### Worked exercise: searching crystals that contain tantalum for a given maximum zone-centre phonon frequency without LO shift

Calculations with PET-OMat-S in UPET, one candidate at a time, are used to find which of 16 crystals that contain tantalum has a maximum zone-centre phonon frequency without LO shift of 547.49 cm⁻¹, within 20.00 cm⁻¹. The table below lists the volume per atom for each candidate, taken from earlier calculations.

```
candidate	structure	volume per atom (Å³)
HfTa2C3	I4/mmm	11.6
TaZnN2	P-6m2	10.7
ScTaFe3Pt3	P-4m2	14.7
HfTa3C4	Pm-3m	11.5
TaAl2Ni	I-4m2	14.7
TaRe	Cmmm	16.4
TaNbWMo3	Cmm2	16.6
LaTa2AlS8	Cm	24.2
Ta3NbMo4	P4/mmm	16.9
Ta3NiSi4	Pm	14.7
TaNbMo2C2	P3m1	13.3
TaV2W3	Cmmm	15.6
TaV2W	Heusler	15.2
TaZn3	Cu3Au type	15.1
TaVN	P4/nmm	11.8
Ta6AlGa	Pm-3	17.6
```

Among crystals that contain tantalum, a larger volume per atom mostly goes with a lower maximum zone-centre phonon frequency without LO shift, according to earlier results. This helps us choose the next candidate. A calculation for TaV2W comes first and yields 246.04 cm⁻¹. Too low. We therefore choose TaZnN2, whose volume per atom is smaller (10.7 Å³), and find 647.02 cm⁻¹. Drawing a straight line through the last two points, we expect the target near a volume per atom of 11.8 Å³. The closest remaining candidate is TaVN, at 11.8 Å³, which yields 556.33 cm⁻¹. Since this crystal meets the target, the search is finished after three runs.